Screening crystals of three elements for a target Debye temperature

This search looks for a Debye temperature of 232 K, within 30 K, among 12 crystals of three elements. Each candidate is calculated in turn, using PBEsol in GPAW 26.7.0. The table lists the mean nearest-neighbour distance of each candidate from earlier calculations.

<table>
<tr><th>candidate</th><th>mean nearest-neighbour distance (Å)</th></tr>
<tr><td>ScTi2B6 (R-3m)</td><td>1.9688</td></tr>
<tr><td>KNa2Bi (Heusler)</td><td>3.3920</td></tr>
<tr><td>Ca3SbN (Pm-3m)</td><td>2.6051</td></tr>
<tr><td>NbRhPb (half-Heusler)</td><td>2.6893</td></tr>
<tr><td>Zn2TeSe (Pmc2_1)</td><td>2.4889</td></tr>
<tr><td>CaSiO3 (cubic perovskite)</td><td>1.9411</td></tr>
<tr><td>CsSrI3 (cubic perovskite)</td><td>3.4326</td></tr>
<tr><td>Li2MgAg3 (P-3m1)</td><td>2.7191</td></tr>
<tr><td>CaAuAs (half-Heusler)</td><td>2.8141</td></tr>
<tr><td>CsSrCl3 (Cmcm)</td><td>2.9698</td></tr>
<tr><td>NaZnP (half-Heusler)</td><td>2.6204</td></tr>
<tr><td>Al6AsP5 (Cm)</td><td>2.3760</td></tr>
</table>

Among crystals of three elements, a larger mean nearest-neighbour distance mostly goes with a lower Debye temperature. Earlier results show this, and the search uses it.

The search begins with NaZnP, which gives 303 K.

The result is above the target. Next is Li2MgAg3, whose mean nearest-neighbour distance is larger, at 2.7191 Å. It gives 219 K.

The search is complete. This is the crystal it was looking for.